Target: a lattice parameter c of 19.5239 Å for MgHg2Te3 (I-4m2), within 0.0020 Å. Setting varied: share of Hg replaced by Cd. Each run is calculated with r2SCAN in VASP. Only the settings 0, 25, 50, 75 and 100 % are supported for runs.

Starting at 0 %, the run returns 19.4760 Å. Only settings on one side of the first run remain, since that run sat at the end of the range and fell below the target. Running 25 % gives 19.4952 Å. The last step was in the right direction but short of the target. The run at 75 % yields 19.5191 Å. Not far enough yet, so the search continues in the same direction to 100 %, which gives 19.5250 Å. With this result inside the tolerance, the workflow finishes after four runs.